We looked among 15 crystals that contain tellurium for one whose minimum direct gap came to 1.489 eV, within 0.100 eV, calculating one candidate after another with PBE0 in VASP. Before these calculations, the crystal structures had been relaxed with PBEsol. Before the search, the mean atomic mass was on hand for all candidates:

```
candidate           mean atomic mass (u)
BaCuTeF (P4/nmm)                   86.87
HgCdTe2 (P6_3mc)                  142.05
MgZnCd2Te4 (P3m1)                 103.11
Li4TeO5 (P-1)                      23.54
Hg4TeSeS2 (P3m1)                  134.13
ZnTe (zinc blende)                 96.49
Bi3SbTe3Se3 (Cm)                  136.84
BaLiTeF (P4/nmm)                   72.72
HgZnTe2 (P6_3mc)                  130.29
AlGaCu2Te4 (I-4)                   91.77
Ba4GeTe4Se (R3m)                  121.13
BaAgTeF (P4/nmm)                   97.95
SnPb3Te4 (Cmmm)                   156.34
B2Te5 (I4/m)                       94.23
Pb2TeSe (R-3m)                    155.24
```

Previous calculations on crystals that contain tellurium had shown a tendency for the minimum direct gap to be smaller when the mean atomic mass was higher. That tendency guided which candidate came next.

The search began with BaAgTeF, which gave 3.223 eV. Since the value was above the target, HgCdTe2 was tried next, with a higher mean atomic mass of 142.05 u. The result was 1.243 eV. Fitting a straight line to the two latest results gave a mean atomic mass of about 136.57 u. The nearest remaining candidate, Bi3SbTe3Se3 with 136.84 u, yielded 0.949 eV. Contrary to the rule of thumb, Bi3SbTe3Se3 took the value further from the target. The mean atomic mass alone did not decide the outcome, and the search continued. With the result too low, the next pick was Ba4GeTe4Se, whose mean atomic mass was lower at 121.13 u. It gave 2.005 eV. According to a linear estimate, the target corresponded to a mean atomic mass of about 128.81 u. The best match left was HgZnTe2, at 130.29 u, giving 1.504 eV. This crystal met the target, and the search ended there.